Which of 9 crystals of space group P4/m has a maximum atomic spin moment of 7.04 μB, within 0.20 μB? To answer this, we calculate the maximum atomic spin moment of one candidate after another with PBE+U in VASP.

We begin from the values of volume per atom found in earlier calculations, which are given for each candidate in the table.

| candidate | volume per atom (Å³) |
|---|---|
| Ba4CaCr5O15 | 12.30 |
| Eu7Ga12InCo4 | 22.01 |
| SrNbNi4O8 | 11.98 |
| Ba4CaV5O15 | 12.57 |
| Gd7InFe4Ge12 | 19.71 |
| SrFe5O8 | 14.82 |
| BaNbMn4O8 | 13.03 |
| Ca3Gd4Pt4Sn13 | 25.64 |
| Eu7InCo4Ge12 | 20.95 |

Since earlier results for crystals of space group P4/m show that a larger volume per atom mostly accompanies a larger maximum atomic spin moment, we let the volume per atom guide the choice.

The search starts at SrFe5O8, whose calculated maximum atomic spin moment is 4.16 μB. The result falls short of the target. We therefore turn to Eu7InCo4Ge12, whose volume per atom is larger at 20.95 Å³, and obtain 6.71 μB. A linear estimate from the last two results places the target near a volume per atom of 21.74 Å³. The closest remaining candidate is Eu7Ga12InCo4, with 22.01 Å³. It yields 6.76 μB. As the result is too low, we proceed to Ca3Gd4Pt4Sn13, whose volume per atom of 25.64 Å³ is larger. The calculation gives 6.94 μB. The result matches the target of 7.04 μB within the tolerance, so this is the crystal we were looking for.